Among 8 crystals of space group Cmmm that contain nitrogen, the one sought has a density of 7.915 g/cm³, allowing 0.100 g/cm³. Its density is obtained candidate by candidate with SevenNet-0 in SevenNet. The mean atomic mass of each candidate is already known:

```
candidate	mean atomic mass (u)
YAl7N8	24.4
La2Sc4GaInN8	47.1
YSc7N8	32.2
YGa7N8	43.1
Ti4CN3	30.7
Hf4CN3	96.0
Nb4CN3	53.2
Zr4CN3	52.4
```

Within crystals of space group Cmmm that contain nitrogen, earlier results link a higher mean atomic mass to a higher density in most cases, which guides the choice of candidates. For Zr4CN3, the first candidate, the calculation gives 6.950 g/cm³. The value is below the target. A candidate with a higher mean atomic mass, Nb4CN3 at 53.2 u, gives 7.901 g/cm³. This crystal matches the target of 7.915 g/cm³ and is the one that was looked for. The search ends after two runs.